## Identification of a crystal with a given maximum zone-centre phonon frequency without LO shift among crystals that contain tantalum

This entry searches 14 crystals that contain tantalum for a maximum zone-centre phonon frequency without LO shift of 652.90 cm⁻¹, allowing a deviation of 10.00 cm⁻¹. Each candidate is calculated separately with PET-OMAD-S in UPET 0.3.1. Listed below is the mean nearest-neighbour distance of each candidate, as found in earlier calculations.

<table>
<tr><th>candidate</th><th>structure</th><th>mean nearest-neighbour distance (Å)</th></tr>
<tr><td>TiTa2Nb2N5</td><td>I4/mmm</td><td>2.1393</td></tr>
<tr><td>Ta2V2CN</td><td>P3m1</td><td>2.0673</td></tr>
<tr><td>TaW5CN5</td><td>P3m1</td><td>2.1206</td></tr>
<tr><td>TaWMoP3</td><td>P-6</td><td>2.4579</td></tr>
<tr><td>Ta2NbN3</td><td>P-6m2</td><td>2.2096</td></tr>
<tr><td>Ta3Nb2N5</td><td>Amm2</td><td>2.2064</td></tr>
<tr><td>TaRu3C4</td><td>Cmmm</td><td>2.1320</td></tr>
<tr><td>Ta4NbC5</td><td>I4/mmm</td><td>2.2120</td></tr>
<tr><td>ZrTi2TaSi4</td><td>Cmmm</td><td>2.6198</td></tr>
<tr><td>TaW2</td><td>Fmmm</td><td>2.7281</td></tr>
<tr><td>ZrHf2TaSi4</td><td>Pmmm</td><td>2.6555</td></tr>
<tr><td>TaNbVC3</td><td>I4mm</td><td>2.1166</td></tr>
<tr><td>TaNbSi2</td><td>R-3m</td><td>2.5499</td></tr>
<tr><td>Ti7TaSiC3</td><td>Cm</td><td>2.1254</td></tr>
</table>

Within crystals that contain tantalum, earlier calculations show that a lower maximum zone-centre phonon frequency without LO shift mostly accompanies a larger mean nearest-neighbour distance. Candidates are chosen with this in mind.

1. For Ta2V2CN, the first candidate, the calculation yields 670.75 cm⁻¹.
2. The value lies above the target. The search therefore turns to TaNbVC3, whose mean nearest-neighbour distance of 2.1166 Å is larger, and obtains 761.43 cm⁻¹.
3. The outcome for TaNbVC3 departs from what the mean nearest-neighbour distance would suggest, moving away from the target. With this in mind, the search is continued. Being too high, this result points to a crystal with a larger mean nearest-neighbour distance. The choice falls on Ta4NbC5 (2.2120 Å), which yields 648.04 cm⁻¹.

This value agrees with the target of 652.90 cm⁻¹ within the tolerance, so this crystal is the one sought.